Using r2SCAN in GPAW, we look for the share of Ga replaced by Al at which Ga3In2SbAs4 (Cm) reaches a band gap of 0.34 eV, allowing a deviation of 0.04 eV. It is worth keeping in mind that the runs are limited to a fixed set of settings, namely 0, 33.3, 66.7 and 100 %.

The first run, at 33.3 %, gives 0.65 eV.

That is too high, and a single run does not show which way to move, so a second run follows at 0 %. It gives 0.34 eV. Since this lies within the tolerance, no further runs are needed. In total the search took two runs.